The goal is a crystal with an ionisation energy of 4.61 eV, within 0.20 eV, from a pool of 10 films with (100) faces that contain oxygen. Calculations with PBEsol, run in the unnamed code, check the candidates one by one. Each candidate's band gap has been calculated before. The values are as follows.

\begin{tabular}{lrrr}
\hline
candidate & crystal structure & film & band gap (eV) \\
\hline
Zn2GaNO2(100) & Cmc2\_1 & 14.4 Å & 1.3 \\
BaSrCa2Sb2O(100) & I4mm & 9.6 Å & 0.4 \\
KLaTi2O6(100) & I-42m & 5.5 Å & 3.1 \\
Li3SbO4(100) & I4/mmm & 8.3 Å & 2.1 \\
HfVO4(100) & P2\_1 & 4.8 Å & 0.2 \\
Y2O3(100) & C2/m & 18.2 Å & 3.7 \\
ZrO2(100) & – & 8 Å, O at the surface & 3.6 \\
Li2VAlO4(100) & Pmmn & 6.0 Å & 0.2 \\
ThHfSi2O8(100) & I-4m2 & 10.3 Å & 4.2 \\
SrCaO4(100) & I422 & 7.3 Å & 2.4 \\
\hline
\end{tabular}

Within films with (100) faces that contain oxygen, earlier results link a larger band gap to a higher ionisation energy in most cases. That link steers the choice.

We begin with Li3SbO4(100). Its ionisation energy comes out as 6.01 eV.

That is too high, so the next candidate should have a smaller band gap: BaSrCa2Sb2O(100), at 0.4 eV. It gives 2.57 eV.

A linear estimate from the last two results points to a band gap near 1.4 eV. The closest remaining candidate is Zn2GaNO2(100), with 1.3 eV, and its result is 5.73 eV.

The search ends without a match. Going by the results so far and the rule that steered the search, the crystal sought should have a band gap between 0.4 eV and 1.3 eV, yet none of the untried candidates falls in that range. The closest result came from Zn2GaNO2(100), at 5.73 eV.